Goal of this search: a transverse speed of sound of 2.21 km/s for Pd (fcc), with a tolerance of 0.01 km/s. The setting varied is pressure. Calculations use PBEsol in Quantum ESPRESSO. The choice of settings is fixed. Calculations can be done at 0, 2, 4, 6 and 8 GPa, and at no other values.

The search begins at 0 GPa, with a result of 2.11 km/s. Because the first run sat at the end of the range and came out too low, only one side can be searched. 4 GPa is tried next. It yields 2.18 km/s. A straight line through the last two runs reaches the target near 5.7 GPa. The closest available setting is 6 GPa. It gives 2.21 km/s. Close enough. The target of 2.21 km/s is reached, and the search ends after three runs.